# The volume per atom of In2SbAs (P3m1) as a function of share of As replaced by P

Calculations with PBEsol, performed in VASP, are used to determine the share of As replaced by P at which the volume per atom of In2SbAs (P3m1) equals 30.76 Å³ to within 0.08 Å³. Calculations are available only at the following settings: 0, 25, 50, 75 and 100 %.

The first run, at 100 %, gives 29.83 Å³.
The first run used the extreme setting, and the value it gave is too low. Only settings on one side of the range remain, so 75 % is tried next. It gives 30.21 Å³.
The last two results, joined by a straight line, point to about 39 %. Calculation at the nearest available setting, 50 %, returns 30.60 Å³.
Although the change was in the right direction, the target was not reached. Continuing to 0 % yields 31.40 Å³.
The target lies between the results at 0 % and 50 %, so the next run is made at 25 %, between the two. It gives 31.00 Å³.
The adjacent settings 25 % and 50 % enclose the target of 30.76 Å³ between their results, and no further setting lies between them. Neither result is within the tolerance. The closest result is that of 50 %, 30.60 Å³, and a straight line between the two reaches the target near 40 %.